This search covers 9 crystals with the zinc-blende structure. The aim is a refractive index of 1.434, within 0.050, calculated with PBE in VASP, one crystal after another. For each candidate, the band gap is already known from earlier calculations. The table collects these values.

```
candidate  band gap (eV)
ScP                1.620
SiC                1.371
MgS                3.378
TlCl               3.258
AlAs               1.498
AlN                3.306
MgSe               2.541
BeTe               2.020
NaCl               4.860
```

The choice follows a trend from earlier results: in crystals with the zinc-blende structure, the band gap and refractive index mostly move in opposite directions, so a larger band gap points to a lower refractive index.

The calculation for TlCl, our first pick, gives 1.700. That is too high, so we move to a crystal with a larger band gap: MgS, at 3.378 eV. It gives 2.005. The value for MgS drifts away from the target. The band gap guides the search only in part, and we proceed. We need a lower value and turn to NaCl, with a larger band gap of 4.860 eV. It returns 1.442. This crystal fits 1.434, so the search closes after three runs.